Using PBEsol in VASP, we calculate the heat capacity at 300 K of 11 crystals of space group P3m1 that contain phosphorus in sequence until one reaches 20.98 J/(K·mol of atoms) within 0.30 J/(K·mol of atoms). Below, each candidate is given with its volume per atom from prior calculations.

| candidate | volume per atom (Å³) |
|---|---|
| Al3P2N | 16.8 |
| Ga2BP3 | 17.2 |
| Al2SbP | 24.6 |
| Al2InAsP2 | 22.8 |
| Al2GaP3 | 20.3 |
| Ga2SbP | 24.1 |
| AlB3P4 | 13.4 |
| InBP2 | 17.7 |
| In2SbP | 29.8 |
| Ga3AsP2 | 20.9 |
| AlBPN | 11.4 |

The choice of the next candidate follows a trend seen in earlier results for crystals of space group P3m1 that contain phosphorus: a larger volume per atom mostly accompanies a higher heat capacity at 300 K.

The search begins with AlB3P4. Its calculated heat capacity at 300 K is 16.94 J/(K·mol of atoms). The value is too low. Next comes Al2InAsP2, with a larger volume per atom of 22.8 Å³, giving 21.93 J/(K·mol of atoms). Drawing a straight line through the last two results suggests a volume per atom near 21.0 Å³. The nearest remaining candidate is Ga3AsP2 (20.9 Å³), giving 22.40 J/(K·mol of atoms). Contrary to the expected trend, Ga3AsP2 moves the result away from the target. The volume per atom is clearly not the whole story. To lower the result, the search moves to a smaller volume per atom with InBP2 (17.7 Å³), which gives 20.57 J/(K·mol of atoms). This is too low, so a crystal with a larger volume per atom follows: Al2GaP3, with 20.3 Å³. It gives 21.06 J/(K·mol of atoms). Al2GaP3 meets the target with 21.06 J/(K·mol of atoms), after five runs.